## Screening of crystals that contain tin for a target volume per atom

Calculations with PBE in VASP were run one candidate at a time to find which of 15 crystals that contain tin gives a volume per atom of 18.263 Å³ within 0.800 Å³. The candidates and their known mean atomic mass were as follows.

| candidate | structure | mean atomic mass (u) |
|---|---|---|
| ZrTi2Zn2Sn2 | Fmmm | 79 |
| Ni2AgSn2 | I4_1/amd | 93 |
| Sn6TeSe3S2 | Cm | 95 |
| La2MnSn4 | Cmmm | 115 |
| HfCd4SnO8 | P2/m | 62 |
| Si2GeSnO8 | P2/m | 31 |
| SiSn2C | Pmm2 | 69 |
| ErCoSn | Pnma | 115 |
| Rb2SnBr6 | Fm-3m | 85 |
| Na2Al2SiSn | P4mm | 41 |
| LiInSnSb2 | P-4m2 | 97 |
| Si7Ge3Sn2 | Cm | 54 |
| V12AlSn3 | Pmmm | 62 |
| TiSnPb2O6 | P4/mmm | 68 |
| Fe6Sn5B2 | Amm2 | 73 |

Previous results for crystals that contain tin had shown that a higher mean atomic mass was mostly accompanied by a larger volume per atom, and the next pick was based on this.

The initial candidate, HfCd4SnO8, yielded a volume per atom of 13.361 Å³.

To bring the value up, a higher mean atomic mass was needed. ZrTi2Zn2Sn2, at 79 u, was calculated and returned 18.734 Å³.

This crystal satisfied the criterion, and the search was closed.